For SnP3 (R-3m), which strain along [0001] under uniaxial stress gives a maximum zone-centre phonon frequency without LO shift of 396 cm⁻¹, within 1 cm⁻¹? Each run is a PET-OMat-S calculation in UPET 0.3.1. Runs can be made only at 0, +1.5, +3 and +4.5 %. Settings in between cannot be run.

The first run is at 0 %. It gives 392 cm⁻¹.
The first run used a setting at one end of the range. Its result was too low. Only settings on one side remain. The next run uses +1.5 % and gives 396 cm⁻¹.
The target was 396 cm⁻¹. This result is within the tolerance, so the search ends.